Among 8 crystals of space group P4mm, we look for an elastic constant C33 of 209 GPa within 3 GPa, calculating one candidate after another with PET-OMat-S in UPET. Below is the mean nearest-neighbour distance of each candidate, as obtained in earlier calculations.

```
candidate   mean nearest-neighbour distance (Å)
MnAlNiPd                                  2.540
Y2AlCo2As                                 2.591
MnFeCo3Pd3                                2.528
TaWMo2N2                                  2.177
CoNiRu2Si8                                2.377
Al3CoCuPt                                 2.553
CoNi2RuSi8                                2.341
Ti2TaWN2                                  2.191
```

For crystals of space group P4mm, earlier results link a larger mean nearest-neighbour distance to a lower elastic constant C33 in most cases. Candidates are picked with this in mind. We begin with MnFeCo3Pd3, which gives 198 GPa. The result falls short of the target. We move to a smaller mean nearest-neighbour distance and take CoNiRu2Si8 (2.377 Å), which yields 211 GPa. That meets the target of 209 GPa within the tolerance. The search ends here, after two runs.